# Screening crystals that contain phosphorus by volume per atom

There are 13 crystals that contain phosphorus to choose from, and the aim is a volume per atom of 24.3 Å³, within 0.6 Å³. Each candidate's volume per atom is computed separately at the HSE06 level in VASP 6.6.1.

Each candidate's mean atomic mass is known from the outset and appears in the table that follows.

```
candidate             mean atomic mass (u)
MgSnSbP (I2_12_12_1)                  73.9
ScCdPS (R3m)                          55.1
Al4InSb4P (I-4)                       74.1
Al7GaP4N4 (P1)                        27.4
ZnSiAsP (I2_12_12_1)                  49.8
Mg3BeGe4P8 (C2)                       38.8
Ga6Cu2As3PTe4 (Fmm2)                  82.0
GaP (rock salt)                       50.3
Al8Ga2SbAs5P4 (C2)                    48.8
B2PN (P-4m2)                          16.7
Na3PSe4 (I-43m)                       52.0
Al4Sb3P (P-43m)                       63.0
Ba4BiPO (I4mm)                       115.0
```

For crystals that contain phosphorus, previous results indicate that the volume per atom tends to be larger when the mean atomic mass is higher. This tendency informs which candidate is tried. The first candidate is GaP, whose volume per atom comes out at 16.7 Å³. The value lies below the target, and Ga6Cu2As3PTe4, whose mean atomic mass of 82.0 u is higher, is tried next. The result is 24.7 Å³. The result agrees with the target of 24.3 Å³ to within the tolerance, so this crystal is the one required.